# Comparing crystals that contain lithium against a target density

The aim is to find, among 11 crystals that contain lithium, a crystal with a density of 4.630 g/cm³ within 0.100 g/cm³. Candidates are calculated one after another with MACE-MPA-0+D3(BJ) in MACE.

The candidates and their known values of the mean atomic mass are given below.

| candidate | mean atomic mass (u) |
|---|---|
| Li2NiH4 (I4/mmm) | 10.9 |
| LiGaSi (half-Heusler) | 34.9 |
| Li2PtH4 (I4/mmm) | 30.4 |
| LiAlSi (half-Heusler) | 20.7 |
| Li3SbO4 (P-43m) | 25.8 |
| LiI (rock salt) | 66.9 |
| LiBiSe2 (P4mm) | 93.5 |
| LiSbSe2 (P4/nmm) | 71.7 |
| LiNbO3 (C2/c) | 29.6 |
| Li4Cd2SiGeO8 (C2) | 30.1 |
| Li2PdH4 (I4/mmm) | 17.8 |

Earlier results for crystals that contain lithium show that those with a higher mean atomic mass mostly have a higher density. This guides the choice of candidates.

We start with Li2NiH4, which gives 2.325 g/cm³. This is too low, so a crystal with a higher mean atomic mass is tried next: LiI, whose mean atomic mass is 66.9 u. It gives 4.351 g/cm³. Next comes LiSbSe2, whose mean atomic mass of 71.7 u is closest to the linear estimate of 74.6 u. Its result is 5.073 g/cm³. The search ends here without a match. From the results so far and the rule that guided the search, the wanted crystal should have a mean atomic mass between 66.9 u and 71.7 u, but none of the untried candidates falls in that range. The closest result came from LiI, at 4.351 g/cm³.